The task is to find which of 11 crystals that contain barium has an elastic constant C33 of 172.88 GPa, within 9.00 GPa. Single-candidate runs with SevenNet-l3i5+D3(BJ) in SevenNet 0.13.0 are used. Table: formation energy of the candidates, from earlier calculations.

```
candidate             formation energy (eV/atom)
Ba3Ta2O8 (R-3m)                           -3.013
Ba2Hf7S16 (R-3)                           -1.752
BaGaBH2O3 (P6_3/m)                        -1.738
Ba2HgB2O6 (R-3m)                          -2.317
Ba2Hf7Se16 (R-3)                          -1.372
Ba2ZrPbO6 (P4/mmm)                        -2.557
BaZrO3 (I4/mcm)                           -3.320
Ba5Ta2Nb2O15 (P-3m1)                      -3.010
BaCaHf2O6 (P4/mmm)                        -3.408
Ba2TaAlO6 (P4/mmm)                        -3.036
BaGaBCl2O3 (P6_3/m)                       -2.258
```

For crystals that contain barium, earlier results indicate that the elastic constant C33 is mostly lower when the formation energy is higher. This is used to select candidates.

Starting with BaGaBH2O3 gives 97.30 GPa. Since the result falls short of the target, the search turns to BaGaBCl2O3, whose formation energy is lower, at -2.258 eV/atom. Its result is 28.59 GPa. The result for BaGaBCl2O3 moved away from the target, against the rule of thumb. The formation energy is therefore not all that counts. The search continues. Since the result falls short of the target, the search turns to BaZrO3, whose formation energy is lower, at -3.320 eV/atom. Its result is 301.82 GPa. From the last two results, a linear estimate places the target at a formation energy of about -2.819 eV/atom. The candidate nearest to this is Ba5Ta2Nb2O15, with a formation energy of -3.010 eV/atom. It gives 181.83 GPa. This meets the target within the tolerance, and the search among the crystals ends here.